## Which of the crystals of three elements has the wanted shear modulus

The question is which of the 9 crystals of three elements reaches a shear modulus of 34.4 GPa within 4.0 GPa. Each candidate gets its own calculation with LDA in Quantum ESPRESSO 7.5. Earlier calculations provide the mean nearest-neighbour distance of every candidate. The table shows them.

| candidate | structure | mean nearest-neighbour distance (Å) |
|---|---|---|
| VRuSi | half-Heusler | 2.432 |
| Mg3ZnO4 | Pm-3m | 2.089 |
| SiPbO3 | cubic perovskite | 1.989 |
| Al5GaN6 | P31m | 1.883 |
| ScInO3 | P6_3/mmc | 2.058 |
| Al4As3P | P-43m | 2.397 |
| Al3As2P | Imm2 | 2.383 |
| Hf2CN | P4/mmm | 2.260 |
| Ba3ZnCd2 | P-3m1 | 3.473 |

Earlier results for crystals of three elements show that a larger mean nearest-neighbour distance mostly goes with a lower shear modulus. This guides the choice among the candidates. The search starts with Al5GaN6. The result is 121.5 GPa. This is above the target. A candidate with a larger mean nearest-neighbour distance is needed, and VRuSi (2.432 Å) is chosen. It gives 40.1 GPa. The result is above the target, so a crystal with a larger mean nearest-neighbour distance comes next. This is Ba3ZnCd2, with 3.473 Å. Its result is 16.4 GPa. After three runs, the search stops here. The wanted crystal should have a mean nearest-neighbour distance from 2.432 Å to 3.473 Å. This follows from the results so far and the search rule. No remaining candidate lies in that window. The closest result was for VRuSi, with 40.1 GPa.